Selection of a crystal with a given work function from films with (001) faces that contain silicon

For 9 films with (001) faces that contain silicon, the work function is computed one by one with PBE using Quantum ESPRESSO 7.5, until a value of 5.024 eV within 0.100 eV is found.

The table below lists the candidates together with their mean nearest-neighbour distance, as obtained in earlier calculations.

| candidate | crystal structure | film | mean nearest-neighbour distance (Å) |
|---|---|---|---|
| HfSi(001) | – | 8 Å, Hf at the surface | 2.556 |
| CaLaSi2(001) | – | 8 Å, La at the surface | 2.757 |
| CaSi(001) | Cmcm | 7.8 Å | 2.746 |
| W2MoSi6(001) | Immm | 4.8 Å | 2.556 |
| CoSi(001) | P2_13 | 4.4 Å | 2.288 |
| ZrPtSi(001) | Pnma | 7.6 Å | 2.574 |
| CoNi3Si4(001) | P2_1/m | 7.7 Å | 2.285 |
| Ru2SiGe(001) | P2_1 | 9.7 Å | 2.412 |
| BaCaSi2(001) | – | 8 Å, Ba at the surface | 2.751 |

Among films with (001) faces that contain silicon, those with a larger mean nearest-neighbour distance have mostly been found to have a smaller work function. The choice is guided accordingly. The search is begun with Ru2SiGe(001), for which 4.535 eV is obtained. Too low a value calls for a smaller mean nearest-neighbour distance, and CoSi(001), with 2.288 Å, is calculated next, yielding 4.631 eV. As the value lies below the target, CoNi3Si4(001) is selected, having a smaller mean nearest-neighbour distance of 2.285 Å. It gives 5.085 eV. This is the crystal that was sought, and the search ends after three runs.